NaBiS2 (I4_1/amd): formation energy as controlled by share of S replaced by O

Target: a formation energy of -1.24 eV/atom ± 0.04 eV/atom for NaBiS2 (I4_1/amd). The setting varied is share of S replaced by O, and each run is a MACE-MPA-0 calculation in MACE 0.3.16. The available settings are limited to 0, 25, 50, 75 and 100 %.

At 0 %, the starting point, the result is -0.74 eV/atom. The first run used a setting at one end of the available range, and its value was too high. Only settings on one side therefore remain, and the next is 50 %, which gives -1.00 eV/atom. From a linear estimate the target should lie at roughly 96 %. The run is made at 100 %, the closest available setting, and returns -1.48 eV/atom. On a straight-line estimate the target falls at about 75 %, so the next run is at the nearest setting, 75 %. It gives -1.24 eV/atom. The value is accepted, being within the tolerance, and the search ends.

The table below lists every run described above, in the order in which they were carried out.

```
share replaced (%),formation energy (eV/atom)
0,-0.74
50,-1.00
100,-1.48
75,-1.24
```